Search among crystals that contain germanium for a target elastic constant C13

Which of 11 crystals that contain germanium has an elastic constant C13 of 46.2 GPa, within 3.0 GPa? The elastic constant C13 is calculated for one candidate at a time with PET-OMat-S in UPET. From earlier calculations, the volume per atom values are as follows.

```
candidate     structure  volume per atom (Å³)
Ba2Zr2Ge3O12        R-3                  12.8
Zr3Ge3N8           R-3m                  12.2
NiPdGe2            Pmm2                  14.7
Si3GePb2          P-6m2                  27.8
ZnGeN2              R3m                  11.9
Si4GeC5           I-4m2                  10.8
Si3GeSnC3          P3m1                  14.2
Ac4CuHgGe2         R-3m                  29.9
Ir2SiGe          P4/mmm                  14.5
Nb3Co3Si2Ge         P-6                  13.8
Al2Ga2PdGe          R3m                  18.9
```

The choice follows a trend seen in earlier results for crystals that contain germanium: where the volume per atom is larger, the elastic constant C13 is mostly lower. The first candidate is Zr3Ge3N8, with a calculated elastic constant C13 of 113.4 GPa. Since the value is above the target, a candidate with a larger volume per atom follows: Al2Ga2PdGe, at 18.9 Å³. Result: 47.8 GPa. This is the crystal that was looked for, after two runs.